This entry searches 10 crystals that contain aluminium for one with a band gap of 1.39 eV, within 0.05 eV. Each candidate is calculated in turn with LDA in Quantum ESPRESSO. Here are the candidates together with their mean nearest-neighbour distance, as found in earlier calculations.

```
candidate    structure  mean nearest-neighbour distance (Å)
Al3Sb2As          Imm2                                2.514
Al2CuRh        Heusler                                2.549
AlBO3             R-3c                                1.481
V2AlO4          spinel                                1.815
Al4AsP3            R3m                                2.361
Al4AsP3           Amm2                                2.362
Al4GeC2            R3m                                2.102
TaAlPb2O6       P4/mmm                                2.059
BaAlGe           P-6m2                                2.827
CaAl2      cubic Laves                                2.932
```

Among crystals that contain aluminium, a larger mean nearest-neighbour distance has mostly gone with a smaller band gap in earlier results. That is a useful guide for picking the next candidate.

1. Starting with Al4AsP3 (Amm2), the calculation gives 1.16 eV.
2. Too low. Moving to a smaller mean nearest-neighbour distance, the next choice is Al4AsP3 (R3m) (2.361 Å), which yields 1.17 eV.
3. To bring the value up, a crystal with a smaller mean nearest-neighbour distance is needed. TaAlPb2O6, with a mean nearest-neighbour distance of 2.059 Å, gives 1.36 eV.

That is close enough to 1.39 eV, which makes this the crystal the search was after.